## Tuning the volume per atom of Sr2HfSnO6 (C2/m) by pressure

Using VASP with PBE, the search determines the pressure at which the volume per atom of Sr2HfSnO6 (C2/m) equals 13.560 Å³, within a tolerance of 0.020 Å³. Runs are possible only at the following settings: 0, 1.5, 3 and 4.5 GPa.

Starting at 0 GPa, the workflow obtains 13.822 Å³. The value obtained so far is too high. Because pressure lowers the volume per atom, the search moves to 3 GPa, which gives 13.559 Å³. The result is within the tolerance, so the workflow accepts it and stops the search. Interpolation between the runs gives about 2.99 GPa as the setting for exactly 13.560 Å³.